Using VASP 6.6.1 with PBEsol, the refractive index is calculated for candidates from 14 crystals of space group P6_3/mmc, one at a time, until one reaches 2.40 within 0.05. The candidates and their minimum direct gap, as obtained in earlier calculations, are tabulated below.

```
candidate  minimum direct gap (eV)
Zr2SN2                        1.58
GaAgO2                        1.84
AlCuO2                        2.52
LiGaC                         1.71
Sc2SO2                        2.66
LiAlC                         2.13
GaCuO2                        1.65
LiO                           2.12
SrO                           2.56
AlN                           3.34
Al5C3N                        2.05
LiScO2                        3.74
LaSeF                         1.56
CsLiS                         2.30
```

In earlier work on crystals of space group P6_3/mmc, those with a larger minimum direct gap were mostly found to have a lower refractive index. Candidates are picked with this in mind.

GaAgO2 is taken first, and its refractive index is 2.50. The result lies above the target. The next choice, Al5C3N, has a larger minimum direct gap of 2.05 eV and gives 2.69. Contrary to expectation, Al5C3N takes the value further from the target, which shows that the minimum direct gap does not determine everything. The search goes on. Since the result is above the target, AlCuO2 is chosen next for its larger minimum direct gap of 2.52 eV. Its result is 2.38. At 2.38, AlCuO2 satisfies the target of 2.40, so the search is complete after three runs.